This section looks for the biaxial strain in the (0001) plane that gives MgS (wurtzite) a band gap of 3.19 eV, allowing a tolerance of 0.02 eV. The calculations were carried out with PBE in GPAW. Because the available runs cover just -1.6, -0.8, 0, +0.8 and +1.6 %, the question can only be answered to the resolution of these settings.

I started at 0 %, which gives 3.39 eV. This is too high. One result is not enough to tell which way to move, so a second run was done at −1.6 %, and it gives 3.51 eV. The value moved away from the target, so +1.6 %, on the opposite side, was tried next and gives 3.20 eV. This is close enough to 3.19 eV to meet the tolerance, and so the search ended.

A summary of each run, in the sequence in which they were made, is given in the table below.

| strain (%) | band gap (eV) |
|---|---|
| 0 | 3.39 |
| −1.6 | 3.51 |
| 1.6 | 3.20 |